**Selection of a crystal with a chosen band gap from crystals that contain oxygen**

Candidates from a set of 10 crystals that contain oxygen are calculated in turn, with HSE06@PBE in GPAW 26.7.0, until one has a band gap within 0.100 eV of 4.391 eV. The crystal structures were relaxed beforehand with PBEsol.

The candidates and their known mean atomic masses are listed here.

```
candidate          mean atomic mass (u)
Ba2YTaO6 (P4/mmm)                 64.05
SnSiO4 (C2/c)                     35.13
Sr2TaGaO6 (I4/m)                  52.19
Na2HgO2 (I4/mmm)                  55.71
ZnSO4 (F-43m)                     26.91
LiLaW2O8 (I-4)                    53.46
Sr2MgWO6 (P4/mcc)                 47.94
Cs3AlO3 (P2_1/c)                  67.67
Al2SiO5 (Cmcm)                    20.26
Li8SO3 (Pm-3m)                    11.30
```

In earlier results for crystals that contain oxygen, the mean atomic mass and the band gap mostly move in opposite directions: a higher mean atomic mass comes with a smaller band gap. The search uses this.

Starting with Sr2TaGaO6, the result is 6.016 eV. To bring the value down, a candidate with a higher mean atomic mass is taken: Cs3AlO3, at 67.67 u. The result is 4.177 eV. The last two results, taken on a straight line, point to a mean atomic mass near 65.87 u. The next candidate is therefore Ba2YTaO6, at 64.05 u, which gives 4.338 eV. The result matches the target of 4.391 eV within the tolerance. This crystal is the one looked for.